The question addressed here is which pressure brings the mean nearest-neighbour distance of Al2PN (P3m1) to 1.991 Å, to within 0.004 Å, and it is answered by a series of PBE calculations with GPAW. Only the settings 0, 5, 10, 15 and 20 GPa are admissible in the runs, which means that the search proceeds over these values alone.

The search opens with a run at 0 GPa, which gives 2.059 Å. As the current result is too high and pressure usually brings the atoms closer together, the search continues on the side this indicates, with 5 GPa. That run gives 2.037 Å. From a straight line through the last two points, the target should lie at about 15.5 GPa. The closest setting that can be used is 15 GPa, which yields 2.003 Å. Fitting a straight line to the last two results suggests a setting of about 18.5 GPa. The run at 20 GPa, which is closest to this estimate, gives 1.989 Å. Since this falls inside the tolerance, the search ends, after four runs in total.